# Matching a required band gap within crystals of space group R-3m that contain nitrogen

This section searches 12 crystals of space group R-3m that contain nitrogen for a band gap of 4.390 eV, with a tolerance of 0.090 eV. Each candidate is calculated in turn with PBE0@PBE using GPAW. All calculations start from structures relaxed beforehand with PBE. For all candidates, the mean atomic mass is already available, as listed below.

```
candidate   mean atomic mass (u)
MgSiN2                      20.1
Al3Ga4InN8                  36.7
GaAlN2                      31.2
MgGeN2                      31.2
Si5GeN8                     23.2
Li7Ag2N3                    25.5
ZrSi5N8                     24.6
Si5PbN8                     32.8
ZnSnN2                      53.0
Sr2NF                       52.1
HfSi5N8                     30.8
GaN                         41.9
```

Within crystals of space group R-3m that contain nitrogen, earlier results link a higher mean atomic mass to a smaller value of band gap in most cases. The candidates are chosen accordingly.

Starting with ZnSnN2, the band gap is found to be 2.039 eV. Too low a value calls for a lower mean atomic mass, so GaAlN2 (31.2 u) follows. It gives 4.096 eV. A straight line through the previous two results reaches the target at a mean atomic mass of about 28.1 u. Calculating Li7Ag2N3, the closest remaining candidate at 25.5 u, gives 2.197 eV. The value for Li7Ag2N3 departs from the expected trend and moves away from the target. This shows that the mean atomic mass is not the sole influence. The search continues. To raise the value, the next candidate is MgSiN2, with a lower mean atomic mass of 20.1 u. Its result is 6.259 eV. A linear estimate from the last two results puts the target near a mean atomic mass of 22.6 u. The nearest remaining candidate is Si5GeN8 (23.2 u), which yields 4.329 eV. This crystal matches the target 4.390 eV, so the search stops here after five runs.